## Finding a crystal with a set band gap among crystals that contain nitrogen

The target is a band gap of 3.19 eV, within 0.20 eV. The candidates are 11 crystals that contain nitrogen. Each run uses SCAN in GPAW on one candidate. These calculations start from structures relaxed with PBEsol. The mean atomic mass is known for all candidates. The table lists it.

```
candidate  structure  mean atomic mass (u)
Ga2PN            R3m                    46
GaInN2         P-4m2                    53
Al4GaInN6         Cm                    31
NaCNO            R3m                    16
Al2GaB3N6       P31m                    20
Ca2HN           R-3m                    24
Ga3P2N          P3m1                    48
YInN2           P3m1                    58
Al2InN3        P-3m1                    35
YScAlInN4       Pmm2                    41
HfNbWN3         Imm2                    83
```

Within crystals that contain nitrogen, the band gap is mostly smaller where the mean atomic mass is higher. This rule from earlier results directs the search.

Candidate 1 is Al2GaB3N6, with a band gap of 4.48 eV. Too high a value calls for a higher mean atomic mass. The next candidate is Al2InN3, at 35 u. The result is 3.13 eV. The result matches the target of 3.19 eV within the tolerance. The search ends with this crystal.